**Search over biaxial strain in the (10-10) plane for a target band gap of BN (wurtzite)**

For BN (wurtzite), the biaxial strain in the (10-10) plane is varied until the band gap is within 0.01 eV of 6.51 eV. All runs use HSE06@PBE in GPAW 26.7.0. The calculations use structures previously relaxed with PBEsol. Runs exist for -3.6, -2.4, -1.2 and 0 % only. Other settings are not covered.

A first calculation at 0 % gives 6.58 eV. -2.4 % is run second. The first run used an extreme setting and gave too high a value, which leaves only settings on one side. The value for -2.4 % is 6.45 eV. Fitting a straight line to the last two results puts the target near -1.3 %. The run at -1.2 %, the closest available setting, gives 6.51 eV. The result matches 6.51 eV within the tolerance. The search ends after three runs.

The runs described above are listed below in the order in which they were made.

| strain (%) | band gap (eV) |
|---|---|
| 0 | 6.58 |
| -2.4 | 6.45 |
| -1.2 | 6.51 |